Finding a match in longitudinal speed of sound among crystals that contain phosphorus

The question is which of 13 crystals that contain phosphorus has a longitudinal speed of sound of 4.6 km/s, within 0.1 km/s. I calculated the longitudinal speed of sound with PBE in VASP 6.6.1, one candidate at a time. These are the candidates, along with their mean atomic mass, which is already known:

| candidate | structure | mean atomic mass (u) |
|---|---|---|
| In5AsP4 | R3m | 77.29 |
| Al6Sb5P | Cm | 66.81 |
| Ga6P5N | P31m | 48.93 |
| Ga3SbP2 | Imm2 | 65.48 |
| Al4Sb2AsP | Pm | 57.17 |
| YPbPO | P4/mmm | 85.77 |
| AlB2PN2 | I-4m2 | 17.93 |
| Al4AsP3 | Cm | 34.47 |
| AlInSbP | Pmm2 | 73.63 |
| AgPO3 | Fd-3m | 37.37 |
| SrCdPCl | Pmm2 | 66.61 |
| Al2AsP | P2_13 | 39.96 |
| AlGaIn2AsP3 | Pmm2 | 61.77 |

What helps here is that, in earlier results for crystals that contain phosphorus, a higher mean atomic mass has mostly come with a lower longitudinal speed of sound. So the mean atomic mass can guide which one to check.

AlB2PN2 comes first, at 11.6 km/s. That's too high, so next is a crystal with a higher mean atomic mass: YPbPO, at 85.77 u. It gives 4.4 km/s. A straight line through the last two results puts the target at a mean atomic mass of about 83.89 u. Of the candidates left, In5AsP4 is closest (77.29 u), and it gives 4.5 km/s. This crystal fits 4.6 km/s, which means the search is over after three runs.